For ZrHf (WC type), the biaxial strain in the (0001) plane is varied until the density comes to 9.67 g/cm³, within 0.01 g/cm³. The calculations use SevenNet-l3i5 in SevenNet 0.13.0. The choice of setting is restricted to -1, 0, +1 and +2 %.

The first run, at 0 %, gives 9.73 g/cm³. The current value is too high. Since stretching a crystal usually lowers its density, the next run uses +1 %, which gives 9.67 g/cm³. This meets the target: +1 % gives 9.67 g/cm³.